Adjustment of thickness of a film with (0001) faces to set the ionisation energy of GeO2 (P3_221)

At what thickness of a film with (0001) faces does the ionisation energy of GeO2 (P3_221) equal 8.045 eV to within 0.004 eV? This is determined by RPBE calculations in VASP. The geometries were taken from a prior relaxation with r2SCAN. Calculations are available only at the following settings: 5.7, 7.6, 9.5 and 11.4 Å.

A first calculation at 5.7 Å returns 7.936 eV. An extreme setting was used first and gave a value below the target. The search is thus confined to the settings on the opposite side, of which 9.5 Å is taken next. It yields 8.044 eV. The deviation from 8.045 eV is within the tolerance. The search is complete after two runs.